The search is among 12 crystals of space group Ibam that contain oxygen. The target is a band gap on the k-point mesh of 1.38 eV, within 0.07 eV. Calculations are made singly, with PBE+U in VASP. A gap below 0.1 eV counts as zero.

Earlier work provides formation energy for each candidate, as listed in the following table.

| candidate | formation energy (eV/atom) |
|---|---|
| Cs2Li3VO4 | -2.01 |
| Cs2CrAg3O4 | -1.02 |
| Rb2Li3CoO4 | -1.79 |
| Cs2Li3MnO4 | -1.91 |
| Cs2Li3CoO4 | -1.78 |
| Cs2FeO2 | -1.35 |
| Cs2MnO2 | -1.55 |
| K2MnO2 | -1.64 |
| K2Tl3FeO4 | -1.14 |
| Cs2FeAg3O4 | -0.94 |
| Cs2FeCu3O4 | -1.00 |
| Rb2Li3FeO4 | -1.88 |

It has been found for crystals of space group Ibam that contain oxygen that, where the formation energy is higher, the band gap on the k-point mesh is mostly smaller. This guides the search.

The search begins with Cs2CrAg3O4. It gives 0.00 eV. This is too low. So a crystal with a lower formation energy is taken next: K2MnO2, with -1.64 eV/atom. It gives 1.40 eV. The crystal sought has therefore been found.